Selection of a crystal with a given density from crystals of space group P6_322

This search determines which of 10 crystals of space group P6_322 reaches a density of 17.94 g/cm³ within 0.20 g/cm³. The density is obtained with HSE06 in the unnamed code, for one candidate per run. Each candidate is listed with its mean atomic mass, which does not need to be calculated.

| candidate | mean atomic mass (u) |
|---|---|
| Ti3N | 39.40 |
| Zr3N | 71.92 |
| W3N | 141.38 |
| Mo3N | 75.46 |
| Ca2ZnTe3 | 88.06 |
| BaGa2O4 | 48.68 |
| Al5Mo | 38.48 |
| BaAl2O4 | 36.47 |
| MgNi2Te3 | 87.42 |
| Al5W | 53.12 |

The choice is guided by earlier results for crystals of space group P6_322: in these, the density is mostly higher where the mean atomic mass is higher.

1. Starting with BaAl2O4, the calculation yields a density of 4.06 g/cm³.
2. The value is too low. W3N, with its higher mean atomic mass of 141.38 u, is calculated next and yields 17.96 g/cm³.

The search is complete: the crystal sought has been identified after two runs.